### Finding the strain along the line at right angles to a shortest lattice vector under uniaxial stress at which NbMoS4 (single layer) reaches a set mean nearest-neighbour distance

Aim of these runs: find the strain along the line at right angles to a shortest lattice vector under uniaxial stress at which the mean nearest-neighbour distance of NbMoS4 (single layer) comes to 2.441 Å within 0.001 Å. Method: GFN1-xTB, program: tblite. The settings available to me are 0, +1, +2 and +3 %, and no others.

The first setting I try is 0 %. Result: 2.434 Å. The last result is too low, and stretching a crystal usually moves its atoms apart. I therefore chose +2 % as the next setting. Result: 2.441 Å. Close enough to 2.441 Å. I stop the search after two runs.